# Finding the biaxial strain in the (001) plane at which NiPtGe (I-4m2) reaches a target volume per atom

At which biaxial strain in the (001) plane does the volume per atom of NiPtGe (I-4m2) reach 15.372 Å³, within 0.007 Å³? This question is answered by calculations with PBE in GPAW. Calculations can be carried out only at the following settings: -2.25, -1.5, -0.75 and 0 %.

At 0 %, the calculation yields 15.482 Å³. Because the current value is too high and stretching a crystal usually gives it more volume, the setting is moved accordingly. The run at -0.75 % gives 15.426 Å³.

A linear estimate from the last two runs places the target near -1.47 %. We therefore run at -1.5 %, the closest setting available, and obtain 15.375 Å³. This agrees with the target of 15.372 Å³ within the tolerance, which concludes the search after three runs.